## Biaxial strain in the (001) plane as a handle on the effective electron mass of TaN (I4_1md)

The goal is an effective electron mass of 0.39 mₑ, within 0.01 mₑ, for TaN (I4_1md). The setting to adjust is the biaxial strain in the (001) plane, and each run uses PBEsol in Quantum ESPRESSO. For this exercise, the available settings are limited to -2, -1, 0 and +1 %.

The first run, at -1 %, gives 0.42 mₑ.

This is too high, and a single run does not show which way to go, so a second run is made at +1 %. It gives 0.48 mₑ.

The last two runs, joined by a straight line, point to about -2.0 %. At -2 %, the nearest setting available, the result is 0.39 mₑ.

The target of 0.39 mₑ is now met within the tolerance, and the search is complete.